The question here is at which pressure the lattice parameter c of MgSnO2 (P4mm) reaches 4.419 Å, within 0.060 Å, and we answer it with PBE+D3(BJ) calculations in VASP. We're limited here, because the only settings available for a run are 0, 2, 4 and 6 GPa.

We start at 0 GPa, which gives 4.578 Å.

The value so far is too high, and since pressure usually shortens the lattice parameters, the next setting to try is 2 GPa, which gives 4.282 Å.

Here the search ends without a setting that works. The target of 4.419 Å lies between the results for 0 GPa and 2 GPa, which are neighbours among the available settings, but neither result is within the tolerance. The closer of the two is 2 GPa, with 4.282 Å, and a straight line between the two results would reach the target at about 1.1 GPa.